## Looking through crystals that contain manganese for a given maximum instantaneous d-shell moment

This entry records a search among 11 crystals that contain manganese for a maximum instantaneous d-shell moment of 3.2 μB, within 0.1 μB. I run PBEsol+DMFT in w2dynamics 1.1.5 on the bands of Quantum ESPRESSO 7.5 for one candidate at a time. The crystal structures were relaxed beforehand with PBEsol, not with the method used here. DMFT describes the paramagnet at 600 K.

The maximum lasting d-shell moment of each candidate is known from earlier calculations:

```
candidate              max. lasting moment of a d shell (μB)
MnCN2 (P-6m2)                                           4.73
TiMnCo4Sn2 (P4/mmm)                                     3.55
SrMnWO6 (P312)                                          2.95
Ti2MnAl2FeNi2 (P-4m2)                                   0.48
Mn2GaAgTe4 (I-42m)                                      4.27
MnZnNiRh (Pmmm)                                         3.66
MnCrB2 (P2/c)                                           0.66
MnB2 (P6/mmm)                                           1.55
MnCrGe (P6_3/mmc)                                       1.07
MnCo2Ge (Heusler)                                       3.37
MnIr (P4/mmm)                                           1.77
```

The choice is guided by earlier results for crystals that contain manganese, where a larger maximum lasting d-shell moment has mostly come with a larger maximum instantaneous d-shell moment.

My first calculation is for MnCrB2. The result is 2.0 μB. The result is too low. Next is SrMnWO6, whose maximum lasting d-shell moment is larger at 2.95 μB, and it gives 3.2 μB. The result is close enough to 3.2 μB, which makes this the crystal I was after.